### Dependence of the volume per atom of GaCdPd10As2 (Pmmm) on the biaxial strain in the (100) plane

At what biaxial strain in the (100) plane does the volume per atom of GaCdPd10As2 (Pmmm) come to 15.512 Å³, within 0.010 Å³? To find out, calculations were run with PBEsol in VASP. Calculations are available only at the settings -1, -0.5, 0, +0.5 and +1 %.

The search begins at 0 %, where the result is 15.451 Å³.
It is established that stretching a crystal usually gives it more volume. Since the value so far is too low, the search moved to +1 %, where the calculation gave 15.567 Å³.
A linear estimate from the last two results places the target near +0.53 %. The closest setting that can be used is +0.5 %, and it yields 15.509 Å³.
The result falls within the tolerance, which ends the search after three runs.